This report tracks a search among 8 crystals of space group Pmc2_1 that contain germanium for a volume per atom of 15.390 Å³ within 0.100 Å³, using PBEsol in the unnamed code, one candidate per run.

The candidates and their known mean atomic masses are listed below.

```
candidate,mean atomic mass (u)
Pd2SiGe,78
PdPtSiGe,101
Pt2SiGe,123
CoNiGe2,66
Ni2SiGe,55
CoNiSiGe,55
PdPtGe2,112
PdIrGe2,111
```

In earlier results for crystals of space group Pmc2_1 that contain germanium, the volume per atom is mostly larger where the mean atomic mass is higher. This is used to pick candidates.

PdPtGe2 comes first and gives 16.012 Å³. Since the value is too high, we pick PdPtSiGe, whose mean atomic mass is lower at 101 u. The result is 15.358 Å³. That matches the target of 15.390 Å³, so this crystal is the one sought. The search ends after two runs.